The question is which of 13 crystals that contain scandium has an electronic permittivity of 3.615, to within 0.200. The electronic permittivity is calculated for one candidate at a time with LDA in VASP 6.6.1.

Earlier calculations give the following values of band gap for the candidates.

```
candidate          band gap (eV)
Sc2Si2O7 (C2/m)              4.4
La2ScAlO6 (R-3)              4.4
LaScO3 (P-6m2)               1.4
YSc2InO6 (R3)                3.7
Ca2ScTaO6 (Fm-3m)            3.1
ScGaN2 (R-3m)                1.3
YScO3 (P3m1)                 3.6
YScGaN3 (Imm2)               0.8
Sc2ZnO4 (spinel)             3.0
ScInSi2O7 (C2)               3.7
Sc2AlInN4 (P2/m)             1.3
LaScAlBiO6 (R3)              2.9
ScInO3 (R3c)                 3.0
```

For crystals that contain scandium, earlier data show a lower electronic permittivity mostly accompanying a larger band gap. That trend informs which candidate comes next.

Starting with LaScO3: 4.036. Since that is too high, LaScAlBiO6 is run next for its larger band gap (2.9 eV). It gives 5.674. LaScAlBiO6 does not follow the rule of thumb: its result is further from the target. Band gap alone is not enough to guide the choice, and we go on. Since that is too high, Sc2Si2O7 is run next for its larger band gap (4.4 eV). It gives 3.598. This crystal meets the target of 3.615, so no further candidates need checking.